Screening of crystals that contain strontium for a target bulk modulus

Which of 12 crystals that contain strontium has a bulk modulus of 168 GPa, within 4 GPa? Candidates are calculated one after another with PET-OMat-S, run in UPET 0.3.1. Values of mean nearest-neighbour distance from earlier calculations are given for each candidate in the table below.

```
candidate       structure  mean nearest-neighbour distance (Å)
SrLaPd4Ge4         P4/mmm                                 2.72
SrLiGaP2            I-4m2                                 2.63
Sr2TiNbO6          P4/mmm                                 2.15
Sr2MnS4            I4/mmm                                 2.53
SrTiNi2P2             R3m                                 2.40
Sr2FeSeO6           Fm-3m                                 2.05
SrEu3O4             Pm-3m                                 2.56
Sr2Mg3CdBi2Sb2         Cm                                 3.03
Sr2PH                P3m1                                 2.72
SrZnGaPt              R3m                                 2.74
SrCoF6               R-3m                                 1.92
SrHfBi6            P4/mmm                                 3.38
```

Previous results for crystals that contain strontium indicate that a larger mean nearest-neighbour distance mostly comes with a lower bulk modulus. Candidates were chosen with this in mind.

The search starts with SrHfBi6, for which a bulk modulus of 48 GPa is obtained.

The value lies below the target. A smaller mean nearest-neighbour distance is therefore sought, and Sr2TiNbO6, at 2.15 Å, gives 168 GPa.

This crystal is the one sought, and the search ends.